The share of Na replaced by Ag is sought at which Na2Se (antifluorite) has a mean nearest-neighbour distance of 2.94 Å (tolerance 0.01 Å). Runs are done with PBEsol in SIESTA 5.4.2. The search is confined to 0, 37.5, 62.5 and 100 %, since runs are possible at these settings only.

Run 1 at 62.5 %: 2.76 Å. Below target. A run at 100 % is added to determine the direction and returns 2.73 Å. Moving the other way, to 37.5 %, gives 2.80 Å. The value moved toward the target without reaching it. A run further on, at 0 %, yields 2.94 Å. The search ends here, since the result is close enough to the target. Total: four runs.